Calculations with PBE, performed with VASP, are used to establish at which biaxial strain in the (001) plane the density of Mg3In3Si2 (Pm) comes to 4.421 g/cm³ within 0.010 g/cm³. The settings open to calculation are restricted to -3.6, -2.4, -1.2 and 0 %.

A value of 4.267 g/cm³ results from the first run, at 0 %. The value obtained so far is too low. Since stretching a crystal usually lowers its density, the next run is made at -2.4 %, which gives 4.378 g/cm³. A straight line drawn through the last two points meets the target at about -3.3 %. The next run is carried out at the nearest available setting, -3.6 %, with the result 4.446 g/cm³. The search ends without a setting that satisfies the tolerance. The target of 4.421 g/cm³ is enclosed by the results for -3.6 % and -2.4 %, two neighbouring settings, and the smaller deviation is found at -3.6 %, where the value is 4.446 g/cm³. Linear interpolation places the target at about -3.2 %.